# Setting the change in volume per atom of AlRh (CsCl type) by means of the pressure

At what pressure does the change in volume per atom of AlRh (CsCl type) come to -1.4 %, within 0.1 %? Calculations with AM05 in VASP 6.6.1 provide the answer. I could run the calculations only at the following settings: 1.5, 3, 4.5 and 6 GPa.

At 6 GPa, the first calculation yielded -2.6 %. Since the first result, taken at the outermost setting, was too low, only one direction was left to explore. The next run used 4.5 GPa and returned -2.0 %. From a straight line through the previous two runs, I estimated about 3.0 GPa. The nearest setting available was 3 GPa, where the value came out as -1.4 %. With this value inside the tolerance, I ended the search, having made three runs.